## Which biaxial strain in the (0001) plane brings the in-plane stress of SiO2 (P3_121) to its target value

Our aim was to locate the biaxial strain in the (0001) plane at which SiO2 (P3_121) has an in-plane stress of -1.052 GPa, allowing a deviation of 0.200 GPa, and we did this through a series of non-SCC DFTB calculations in DFTB+. Our runs are restricted to -2.4, -1.2, +1.2 and +2.4 %, which means any answer must come from among these points.

We began at +1.2 % and obtained 0.873 GPa.

The value obtained so far was too high, and since more stretching needs more tensile stress, the search moved to -1.2 %, which gave -0.958 GPa.

Since this is within the tolerance, the search was complete.